For ZnS (P6_3mc), I look for the strain along [0001] under uniaxial stress at which the mean nearest-neighbour distance comes to 2.3414 Å, within 0.0002 Å, using Stillinger-Weber in LAMMPS 22 Jul 2025. I can run the calculations at -1, 0, +1 and +2 % and at no other settings.

The first result, at 0 %, is 2.3408 Å. So far the value comes out too low. I choose +2 % next because stretching a crystal usually moves its atoms apart, and it gives 2.3425 Å. Going by a straight line through the last two points, the target lies at about +0.7 %. So I take +1 %, the nearest setting, which gives 2.3413 Å. That is within the tolerance, and the search stops here.